# A target formation energy among crystals of space group Imm2

Calculations with r2SCAN in VASP 6.6.1 are made, candidate by candidate, to find which of 11 crystals of space group Imm2 reaches a formation energy of -2.11 eV/atom within 0.08 eV/atom.

For each candidate, the volume per atom has been obtained in earlier calculations. The values are as follows.

<table>
<tr><th>candidate</th><th>volume per atom (Å³)</th></tr>
<tr><td>ZrHf2W2N5</td><td>11.05</td></tr>
<tr><td>Hf2SeS</td><td>18.14</td></tr>
<tr><td>Mg4Cd3O7</td><td>13.60</td></tr>
<tr><td>Ti2VW3N6</td><td>9.70</td></tr>
<tr><td>Ga3P2N</td><td>16.91</td></tr>
<tr><td>La2Pt2SiGe</td><td>22.62</td></tr>
<tr><td>Al2GaBi2P</td><td>27.65</td></tr>
<tr><td>In3SbN2</td><td>20.47</td></tr>
<tr><td>YGaCu2O4</td><td>13.15</td></tr>
<tr><td>Al3Ga2Sb4As</td><td>27.87</td></tr>
<tr><td>GePb5C4</td><td>20.97</td></tr>
</table>

Earlier results for crystals of space group Imm2 show that those with a larger volume per atom mostly have a higher formation energy. For crystals of space group Imm2, this is used to guide the choice.

The search starts with Hf2SeS, which gives -1.50 eV/atom. With the result too high, Mg4Cd3O7 is calculated next, as its volume per atom of 13.60 Å³ is smaller. The value obtained is -2.15 eV/atom. The target of -2.11 eV/atom is met, so this is the crystal that was looked for.